# What pressure gives InI (Cmcm) the band gap we want?

The aim is to find the pressure that gives InI (Cmcm) a band gap of 0.82 eV, within 0.05 eV. This is worked out with a series of calculations using r2SCAN in VASP 6.6.1. The possible settings are 0, 1.5, 3 and 6 GPa. Runs at other values are not an option.

The search opens at 0 GPa, with a result of 1.53 eV. The opening run sat at one end of the range of settings, and its value was too high. With only one direction left to explore, we move to 1.5 GPa, which produces 1.12 eV. The last two runs, joined by a straight line, reach the target at roughly 2.6 GPa. So the next run is at 3 GPa, the nearest setting available, giving 0.85 eV. This meets the target of 0.82 eV within the tolerance, so no further runs are needed. In all, the search took three runs.